Target: a density of 5.68 g/cm³ for Ga2In2SbAs3 (Pm), within 0.01 g/cm³. Setting varied: biaxial strain in the (001) plane. Each run is calculated with PBEsol+D3(BJ) in VASP 6.6.1. Runs are available only at the following settings: 0, +1, +2 and +3 %.

The search starts at 0 %, where the result is 5.73 g/cm³. It is known that stretching a crystal usually lowers its density. As the value so far is too high, +1 % is the appropriate next setting. It yields 5.66 g/cm³. Between 0 % and +1 % the result passes the target of 5.68 g/cm³, but both values stay outside the tolerance and no further setting is available. The best result is 5.66 g/cm³, at +1 %. A straight line through the two results reaches the target at about +0.7 %.